Find the biaxial strain in the (001) plane at which Hf2CN (P4/mmm) has a volume per atom of 11.58 Å³, within 0.02 Å³. The runs use revTPSS in VASP. The available settings are limited to -2.4, -1.6, -0.8 and 0 %.

We begin at −0.8 % and obtain 11.74 Å³.

So far the result is too high, and stretching a crystal usually gives it more volume. This points to −1.6 %, which gives 11.59 Å³.

This is within the tolerance, and the search stops here, after two runs.